Aim: the strain along [11-20] under uniaxial stress that brings the transverse strain of Zr2SiGeO8 (P3) to 0.446 %, within 0.050 %. Method: rigid-ion Morse in LAMMPS. My calculations are restricted to the settings -1.5, -0.75, +0.75 and +1.5 %, so I cannot evaluate any value in between.

I begin with a run at +0.75 % and obtain -0.232 %. The result so far is too low. Since a crystal that is stretched in one direction usually shrinks across it, I move to -1.5 %, which gives 0.416 %. This is close enough to 0.446 %, so no further run is needed.